At which biaxial strain in its plane does the mean nearest-neighbour distance of HfSeS (single layer) reach 2.601 Å, within 0.001 Å? Calculations with PBE in CP2K are used to find out. Only the settings 0, +0.75, +1.5 and +2.25 % can be computed.

At +0.75 %, the starting point, the result is 2.595 Å. So far the result is too low. It is known that stretching a crystal usually moves its atoms apart. The search therefore moves to +2.25 %, which gives 2.608 Å. A straight line through the last two runs reaches the target at about +1.44 %. The nearest available setting is +1.5 %, which gives 2.601 Å. The target is reached at +1.5 %, which gives 2.601 Å.